Locating a crystal with a chosen minimum direct gap among crystals of space group Cm

Our target is a minimum direct gap of 4.271 eV, within 0.050 eV, among 12 crystals of space group Cm. Candidates are calculated one at a time with WC in FLEUR. All structures were taken from an earlier relaxation with PBEsol.

We start from the mean atomic mass, known in advance for all candidates:

```
candidate   mean atomic mass (u)
Y2ScAlGaN5                 38.95
NaLi7O4                    11.30
YSc3InN5                   40.86
Ge3TeSeS                   76.09
YSc3GaN5                   36.35
SiGe                       50.36
YSc3AlN5                   32.08
InAlN2                     42.45
Sc3Al2InN6                 32.31
YSc2AlN4                   32.73
AlIn5N6                    57.09
Sc2AlInN4                  35.97
```

Among crystals of space group Cm, a higher mean atomic mass has mostly gone together with a smaller minimum direct gap in earlier results. This trend guides which candidate we try next.

Calculating Y2ScAlGaN5 first, we find a minimum direct gap of 1.385 eV. The value lies below the target, so we move to YSc3AlN5, whose lower mean atomic mass of 32.08 u should help. It gives 0.837 eV. Contrary to the rule of thumb, YSc3AlN5 takes us further from the target. The mean atomic mass evidently does not decide everything, and the search goes on. To bring the result up, we pick a crystal with a lower mean atomic mass, namely NaLi7O4 (11.30 u), and obtain 4.302 eV. This is within the tolerance of the target value, so this crystal is the one we were looking for, found after three runs.